# Finding the biaxial strain in the (001) plane that gives Ti2Al3Ru (I-4m2) a chosen volume per atom

The question is which biaxial strain in the (001) plane brings the volume per atom of Ti2Al3Ru (I-4m2) to 16.14 Å³, within 0.03 Å³. Calculations with PBE in SIESTA 5.4.2 answer it. The available settings are -1.2, 0, +1.2 and +2.4 %. No others can be run.

The first run, at 0 %, gives 15.82 Å³. So far the result is too low. Since stretching a crystal usually gives it more volume, the next setting is +2.4 %. It gave 16.15 Å³. The value falls inside the tolerance. The search took two runs in all. For an exact 16.14 Å³, interpolation between runs suggests about +2.33 %.